**Adjustment of strain along [100] under uniaxial stress to set the band gap of Al2GaInO6 (Cm)**

The aim was to find the strain along [100] under uniaxial stress at which the band gap of Al2GaInO6 (Cm) reached 2.28 eV, within 0.01 eV. This was answered with PBE+D3 calculations in CP2K. These calculations used structures relaxed previously with PBE. Only the settings -3, -2, -1 and 0 % were available for the runs.

At 0 %, the first run gave 2.15 eV.

After the first run at an extreme setting gave a value that was too low, the search was limited to settings on one side. The result for -1 % was 2.21 eV.

From the last two runs, a linear estimate pointed to about -2.2 %. At -2 %, the nearest setting available, the result was 2.25 eV.

The last two runs, joined by a straight line, met the target near -2.7 %. The next run used -3 %, as near as was available, and gave 2.28 eV.

The value lay within the tolerance, which ended the search.